# Density of states near the Fermi level of Sc2AlGa (Cmmm) as a function of biaxial strain in the (100) plane

At what biaxial strain in the (100) plane does the density of states near the Fermi level of Sc2AlGa (Cmmm) equal 0.617 states/eV per atom to within 0.005 states/eV per atom? This is determined by PBE calculations in VASP. The set of permitted settings is restricted to 0, +0.8, +1.6 and +2.4 %.

Starting at 0 %, the result is 0.589 states/eV per atom. An extreme setting was used first and gave a value below the target. The search is thus confined to the settings on the opposite side, of which +0.8 % is taken next. It yields 0.620 states/eV per atom.

The result lies within the tolerance, so the search ends here. By interpolation, the setting for exactly 0.617 states/eV per atom is about +0.723 %.